**Finding the biaxial strain in the (001) plane that gives MgAl4CdO8 (F-43m) a chosen in-plane stress**

Here the task is to find the biaxial strain in the (001) plane that brings the in-plane stress of MgAl4CdO8 (F-43m) to 4.78 GPa, with a tolerance of 0.50 GPa. The runs are done with SevenNet-0 in SevenNet. My calculations are limited to the following settings: -3, -1.5, +1.5 and +3 %.

Starting at -3 %, I find -5.89 GPa. The value so far is too low. Since more stretching needs more tensile stress, I move to -1.5 %, which gives -2.75 GPa. A linear estimate based on the last two runs points to about +2.1 %. At +1.5 %, the nearest available setting, the result is 2.51 GPa. If the value changed linearly, the target would be reached at about +2.8 %. The closest available setting is +3 %. It gives 4.94 GPa. The result lies within the tolerance of the target, so I am done after four runs.